**Matching the lattice parameter a of CdCu2SnTe4 (I-42m) to a goal through the share of Te replaced by S**

At what share of Te replaced by S does the lattice parameter a of CdCu2SnTe4 (I-42m) come to 6.33 Å, within 0.01 Å? Calculations with MACE-MPA-0 in MACE 0.3.16 answer this. The available settings are limited to 0, 6.25, 12.5 and 25 %.

The first calculation is done at 12.5 %. It comes out at 6.25 Å.

Since the value is too low and one run shows no direction, we add a run at 6.25 %. It comes out at 6.29 Å.

The change helped but fell short, so we continue in the same direction to 0 %, which yields 6.33 Å.

This is close enough to the target, and no further runs are needed.